For Ni (fcc), the isotropic strain is sought at which the volume per atom comes to 11.68 Å³, with a tolerance of 0.10 Å³. The runs are r2SCAN calculations performed in the unnamed plane-wave code. The set of settings at which runs are possible is limited to -4.87, -4.79, 0, +3.67 and +4.54 %.

A first calculation at 0 % gives 10.53 Å³. The current value is too low. It is known that a stretched lattice has more volume per atom. The search therefore moves to +4.54 %, which yields 12.03 Å³. The straight line through the two most recent results meets the target at roughly +3.481 %. At +3.67 %, the nearest setting that can be used, the calculation gives 11.73 Å³. With this result inside the tolerance, the search ends.